Effect of biaxial strain in the (001) plane on the minimum direct gap of ScAlN2 (P-4m2)

The aim is the biaxial strain in the (001) plane giving ScAlN2 (P-4m2) a minimum direct gap of 2.992 eV, within 0.006 eV, found by PBE calculations in FLEUR. Structures had previously been relaxed with PBEsol. The computed data cover only the settings -1, 0, +1 and +2 %.

The first run, at 0 %, gives 2.948 eV.

The result falls short of the target, and a single run fixes no direction, so a trial at -1 % is made, giving 2.990 eV.

The result matches the target of 2.992 eV within the tolerance, so the search ends after two runs.